Which of 10 films that contain hydrogen has an ionisation energy of 6.569 eV, within 0.060 eV? This is found by calculations with HSE06 in Quantum ESPRESSO 7.5, one candidate at a time. The crystal structures were relaxed beforehand with PBEsol. This is a different method.

For each candidate, band gap has already been calculated. The results are given in the table.

| candidate | crystal structure | film | band gap (eV) |
|---|---|---|---|
| RbKH2(001) | – | 11 Å, Rb at the surface | 3.2 |
| Si4H(0001) | – | 13 Å, H-capped, H at the surface | 1.4 |
| CsRbH2(11-20) | R-3m | 10.7 Å | 2.8 |
| SrH2(001) | – | 14 Å, H at the surface | 3.8 |
| Sr4H7Br(001) | – | 14 Å, Br at the surface | 4.3 |
| Sr2PH(11-20) | P3m1 | 6.6 Å | 1.6 |
| CsKH2(001) | – | 11 Å, Cs at the surface | 2.0 |
| KH(001) | – | 11 Å, K at the surface | 3.9 |
| KNaH2(001) | – | 11 Å, Na at the surface | 3.8 |
| KHS(110) | Pmc2_1 | 4.1 Å | 3.9 |

Earlier results are available for films that contain hydrogen. They show that those with a larger band gap mostly have a higher ionisation energy, and the candidates are chosen accordingly. The search begins with RbKH2(001). It gives 3.827 eV. Too low a value is found. Next comes Sr4H7Br(001), whose band gap is larger, at 4.3 eV. The result is 6.602 eV. The crystal sought has therefore been found.